Using PBEsol in VASP 6.6.1, we searched for the pressure at which AlBAs2 (P-4m2) has a mean nearest-neighbour distance of 2.188 Å, within 0.002 Å. Only 0, 2, 4 and 6 GPa are available as settings for the runs.

The first run, at 0 GPa, gives 2.216 Å. It is known that pressure usually brings the atoms closer together. The result so far was too high, so the next setting was 2 GPa. This gave 2.201 Å. From a straight line through the last two results, the target lies at about 3.7 GPa. At 4 GPa, the closest setting, the value is 2.187 Å. This lies within the tolerance, which ends the search after three runs.